# Biaxial strain in the plane normal to [001] as a means of setting the volume per atom of RbOH (P2_1/m)

The question taken up next concerns RbOH (P2_1/m): which biaxial strain in the plane normal to [001] gives it a volume per atom of 16.78 Å³, to within 0.06 Å³? It is settled by calculations with PBEsol in the unnamed plane-wave code. Calculations are available at -3.43, -3.27, -0.17, 0, +0.97 and +1.7 % and at no other settings.

The first run, at 0 %, gives 16.43 Å³.

With the current result too low, the next step follows from the fact that stretching a crystal usually gives it more volume. That step is +0.97 %, and its value is 16.64 Å³.

The linear estimate from the last two runs is about +1.62 %, and the nearest available setting, +1.7 %, yields 16.81 Å³.

This lies within the tolerance of the target, and the search ends after three runs.